What biaxial strain in the (001) plane brings the mean nearest-neighbour distance of Si4GeSnN8 (Pm) to 1.7886 Å? We accept anything within 0.0008 Å and find it with PBE calculations in VASP. The settings we can run are -1.5, 0, +1.5 and +3 %, and those are the only ones available to us.

First we try 0 %. The result is 1.7782 Å. Here the physics tells us where to go: stretching a crystal usually moves its atoms apart. Our value is too low, so we step to +3 % and get 1.7885 Å. This is close enough to 1.7886 Å, and we can stop after two runs.